The thickness of a film with (111) faces is adjusted until the band gap of BaF2 (fluorite) lies within 0.005 eV of 6.219 eV. Each run uses PBE as implemented in FLEUR MaX-R8.1. The calculations are available only at the following settings: 7.2, 10.8, 14.4 and 18 Å.

The search begins at 10.8 Å, which gives 6.172 eV.

The first value falls below the target. A second run at 18 Å is needed to find the direction, and it gives 6.219 eV. With this result, the target of 6.219 eV is met within the tolerance. The search is complete.